# Searching crystals that contain silver for a set formation energy

We searched 11 crystals that contain silver for a formation energy of -1.2652 eV/atom within 0.0500 eV/atom, running PET-OMAD-S+D3(BJ) in UPET 0.3.1 on one candidate at a time.

Earlier calculations had given the mean nearest-neighbour distance for every candidate, as listed below.

| candidate | mean nearest-neighbour distance (Å) |
|---|---|
| AlAgSeS (Cc) | 2.329 |
| Mg2AlAgS4 (I-42m) | 2.318 |
| Cs2LuAgI6 (Fm-3m) | 3.132 |
| Rb2LuAgI6 (Fm-3m) | 3.124 |
| YAgSe2 (P3m1) | 2.605 |
| K2LuAgI6 (Fm-3m) | 3.119 |
| Cs2AgSbCl6 (Fm-3m) | 2.820 |
| GaAg2BSe4 (I-4) | 2.228 |
| CsRbAgSbCl6 (F-43m) | 2.812 |
| Na2LuAgI6 (Fm-3m) | 3.110 |
| GaAg2BTe4 (I-4) | 2.424 |

The choice was guided by earlier results for crystals that contain silver: a larger mean nearest-neighbour distance mostly went with a lower formation energy. The search began with Rb2LuAgI6, at -1.3531 eV/atom. This was too low, so the next candidate had a smaller mean nearest-neighbour distance: Na2LuAgI6, at 3.110 Å. It gave -1.0833 eV/atom. This was too high, so the next candidate had a larger mean nearest-neighbour distance: K2LuAgI6, at 3.119 Å. It gave -1.2991 eV/atom. After three runs, K2LuAgI6 gave -1.2991 eV/atom and met the target.